This section describes how I searched for the biaxial strain in its plane at which the ionisation energy of Sn2TeSe (single layer) equals 3.800 eV within 0.040 eV, with calculations at the r2SCAN level in VASP 6.6.1. Only -2.4, -1.2, 0, +1.2 and +2.4 % can be used as settings.

At +2.4 %, the first calculation yields 4.521 eV.

First run: an extreme setting, and the value is too high. There is nothing further out in that direction, so the search moves the other way. +1.2 % gives 4.357 eV.

A linear estimate from the last two points gives about -2.9 %, so I chose the nearest available setting, -2.4 %. This yields 3.805 eV.

This is within the tolerance of the target, so I stopped the search here.

The table below lists all runs described above, in the order in which I carried them out.

```
strain (%)  ionisation energy (eV)
2.4                          4.521
1.2                          4.357
-2.4                         3.805
```